I want to find which of the 17 bismuth-doped crystals that contain tin reaches a change in volume per atom of 1.039 %, within 0.080 %. To answer this I calculate one candidate at a time with PBEsol in the unnamed code. From earlier calculations I already have the distance to the site's neighbours of every candidate. They are listed here.

| candidate | crystal structure | defect | mean distance to neighbours (Å) |
|---|---|---|---|
| Mo3Sn | Pm-3n | Bi-doped, cell of 32 atoms | 2.866 |
| MoSiSn | P3_212 | Bi-doped, cell of 27 atoms | 2.874 |
| Re3SnTe4S4 | R3m | Bi-doped, cell of 48 atoms | 2.887 |
| Si2GeSnC2 | I-4m2 | Bi-doped, cell of 30 atoms | 2.528 |
| Si3Ge2SnC2 | P3m1 | Bi-doped, cell of 32 atoms | 2.552 |
| Sn2SeS3 | R-3m | Bi-doped, cell of 24 atoms | 3.091 |
| MnCo2Sn | Heusler | Bi-doped, cell of 32 atoms | 2.588 |
| Zn2Sn2Sb3As | C2 | Bi-doped, cell of 32 atoms | 2.810 |
| Ge3Sn | P3m1 | Bi-doped, cell of 36 atoms | 2.816 |
| RhSn2 | I4/mcm | Bi-doped, cell of 24 atoms | 3.251 |
| Sn4Pb2Se3S3 | Pm | Bi-doped, cell of 24 atoms | 3.059 |
| Nb3Sn | Pm-3n | Bi-doped, cell of 32 atoms | 2.973 |
| CaSnO3 | R-3 | Bi-doped, cell of 40 atoms | 2.242 |
| SiSnSe2S2 | C2 | Bi-doped, +3% biaxial strain in the (001) plane, cell of 30 atoms | 2.662 |
| CuAgHgSnS4 | I-4 | Bi-doped, cell of 32 atoms | 2.635 |
| In2SnTe | I-42d | Bi-doped, cell of 32 atoms | 2.917 |
| Ca3SnO | Pm-3m | Bi-doped, cell of 40 atoms | 3.418 |

Earlier results for bismuth-doped crystals that contain tin show that those with a larger distance to the site's neighbours mostly have a smaller change in volume per atom. This relation guides the choice among the candidates.

Starting with Bi-doped Ca3SnO, I obtain a change in volume per atom of 0.322 %. The value lies below the target, which points to a smaller distance to the site's neighbours. The next candidate is Bi-doped RhSn2, with 3.251 Å, and it yields 1.032 %. That is within tolerance of the target, so this is the crystal the search was for.